In this exercise, the biaxial strain in the (0001) plane is varied until the band gap of AlN (wurtzite) equals 5.55 eV within 0.02 eV. The values are calculated with G0W0@PBE using ABINIT 10.8.3. The crystal structures used here had previously been relaxed with PBEsol. Runs may be carried out at -0.5, 0, +0.5 and +1 %, and at no other settings.

The first run, at -0.5 %, gives 5.77 eV. The first run was made at the extreme setting, and the value obtained is too high. Only settings on one side remain, so +0.5 % is taken next. It gives 5.54 eV. This agrees with the target within the tolerance, and the search concludes. If the value is taken to vary linearly between the runs, the target of 5.55 eV itself corresponds to about +0.457 %.